Screening crystals that contain selenium by volume per atom

The goal here is to find, among 10 crystals that contain selenium, a crystal with a volume per atom of 18.6 Å³, within 0.6 Å³. Each candidate is calculated separately with MACE-MPA-0 in MACE.

Before the search begins, the mean atomic mass is known for every candidate. The table lists these values.

| candidate | structure | mean atomic mass (u) |
|---|---|---|
| CaFe2Se4 | spinel | 66.8 |
| MgSnSeC | Amm2 | 58.5 |
| BaSrInBiSe6 | F-43m | 102.3 |
| Zn2CdSe3 | Cmc2_1 | 80.0 |
| NbSe | NiAs type | 85.9 |
| Hg4Te2SeS | P2/m | 146.1 |
| Ca2TeSe | P4/nmm | 71.7 |
| LiAgB2Se4 | I-4 | 56.5 |
| Ca2SeSO6 | Pmn2_1 | 28.7 |
| ZrWSe5 | I4mm | 95.7 |

Earlier results for crystals that contain selenium show that those with a higher mean atomic mass mostly have a larger volume per atom. We use this to guide the choice of the next candidate.

1. The first candidate is Hg4Te2SeS, with a volume per atom of 26.4 Å³.
2. That is too high. Moving to a lower mean atomic mass, we take BaSrInBiSe6, whose mean atomic mass is 102.3 u. Its result is 32.2 Å³.
3. The result for BaSrInBiSe6 went the wrong way, despite the rule of thumb. The mean atomic mass alone does not settle the question, so we keep searching. Since the result is above the target, we look for a lower mean atomic mass. LiAgB2Se4, at 56.5 u, gives 18.8 Å³.

The search ends with LiAgB2Se4, whose value of 18.8 Å³ meets the target.